Screening crystals that contain silver by density of states near the Fermi level

We look for a density of states near the Fermi level of 0.50 states/eV per atom, within 0.01 states/eV per atom, among 10 crystals that contain silver. One crystal is calculated at a time. The method is PBE+D3, and the program is GPAW. Geometries were taken from a PBEsol relaxation done beforehand. Below is the mean atomic mass of each candidate, known before the search.

```json
[
  {"candidate": "Ag2PSe", "structure": "R-3m", "mean atomic mass (u)": 81.4},
  {"candidate": "In2Ag3Au", "structure": "P-6m2", "mean atomic mass (u)": 125.0},
  {"candidate": "Ag4AsBr", "structure": "R-3m", "mean atomic mass (u)": 97.7},
  {"candidate": "Ag3Sn", "structure": "Pmmn", "mean atomic mass (u)": 110.6},
  {"candidate": "Cu2Ag3AuSn2", "structure": "Pm", "mean atomic mass (u)": 110.6},
  {"candidate": "GaAgTeSe", "structure": "P3m1", "mean atomic mass (u)": 96.0},
  {"candidate": "Al2CuAg", "structure": "P4mm", "mean atomic mass (u)": 56.3},
  {"candidate": "SrZn2Ag", "structure": "P4/mmm", "mean atomic mass (u)": 81.6},
  {"candidate": "Cu2Ag3AuSn2", "structure": "Amm2", "mean atomic mass (u)": 110.6},
  {"candidate": "Ag4AsF", "structure": "R-3m", "mean atomic mass (u)": 87.6}
]
```

Among crystals that contain silver, a higher mean atomic mass usually goes with a lower density of states near the Fermi level. The search uses this to pick the next candidate. The search starts with In2Ag3Au. The result is 0.23 states/eV per atom. The last result is too low. A lower mean atomic mass should help, so Ag2PSe (81.4 u) is calculated. It gives 0.50 states/eV per atom. This matches the target of 0.50 states/eV per atom within the tolerance. The search ends with this crystal.